YScSi2O7 (C2): biaxial strain in the (010) plane required for a target volume per atom

At which biaxial strain in the (010) plane does the volume per atom of YScSi2O7 (C2) come to 12.56 Å³, within 0.02 Å³? This is determined with PBE in CP2K. Calculations are available only at 0, +1, +2 and +3 %.

The first run, at 0 %, gives 12.45 Å³.
+2 % is chosen next because the value is too low and stretching a crystal usually gives it more volume. It gives 12.69 Å³.
A linear estimate from the last two runs puts the target at about +0.9 %. The nearest setting available is +1 %, which gives 12.56 Å³.
The target of 12.56 Å³ is thus met within tolerance, after three runs.